The aim is to identify the biaxial strain in the (0001) plane for which Si3SnC4 (P3m1) exhibits a minimum direct gap of 3.615 eV within 0.003 eV. The calculations employ GLLB-SC as implemented in GPAW. The crystal structures were relaxed beforehand with PBEsol. The available runs are restricted to settings of 0, +1, +2 and +3 %.

A first calculation is made at +1 %, giving 3.587 eV. This value is too low, and since a single run does not indicate the direction of change, a second run is made at +3 %. It gives 3.625 eV.

The results at +1 % and +3 % bracket the target. A run at the intermediate setting +2 % gives 3.617 eV. The value thus meets the target of 3.615 eV within the stated tolerance, and the search ends here after three runs. Between the runs, a value of exactly 3.615 eV is expected near +1.93 %.